Among 10 crystals of space group Amm2, which one has a Young's modulus of 155 GPa, within 5 GPa? Calculations with PET-OMat-S in UPET 0.3.1 check one candidate at a time.

Earlier calculations give the formation energy of each candidate. The table lists them.

| candidate | formation energy (eV/atom) |
|---|---|
| TiAl2CoCu2 | -0.2728 |
| Zr2VRu3Si3 | -0.7742 |
| Ti2AlCo2Ir | -0.5117 |
| TiAl2CoPt2 | -0.7605 |
| ZrMoH | -0.0746 |
| ZrSiGe2 | -0.0944 |
| TiTaNb2Rh4 | -0.5224 |
| ZrNbCu2 | 0.0255 |
| PdPt5SiGe2 | -0.5020 |
| Zr2VPd3Si3 | -0.7983 |

Earlier results for crystals of space group Amm2 help here. In these, the Young's modulus is mostly lower when the formation energy is higher.

1. TiAl2CoPt2 is calculated first. Its Young's modulus is 210 GPa.
2. Too high. Next is Ti2AlCo2Ir, whose formation energy is higher (-0.5117 eV/atom). The result is 190 GPa.
3. Draw a straight line through the last two results. It meets the target at a formation energy of about -0.0763 eV/atom. So we try ZrMoH, whose formation energy is -0.0746 eV/atom. It gives 154 GPa.

This crystal fits. The search stops here.